**Determining the biaxial strain in the (0001) plane that yields a target volume per atom in GaInAs2 (R3m)**

The aim is to determine the biaxial strain in the (0001) plane at which the volume per atom of GaInAs2 (R3m) reaches 25.287 Å³ to within 0.030 Å³. The question is addressed through calculations with PBEsol in VASP. Runs were possible at -1.5, -1, -0.5 and 0 % only, and the discussion below is confined to these settings.

The search begins at 0 %, where the result is 25.454 Å³. At -0.5 %, the calculation gives 25.271 Å³. This setting was selected because the preceding value was too high and because stretching a crystal usually gives it more volume.

The result agrees with the target of 25.287 Å³ to within the tolerance, so no further runs are required. By interpolation between the results, the setting for exactly 25.287 Å³ is estimated at about -0.456 %.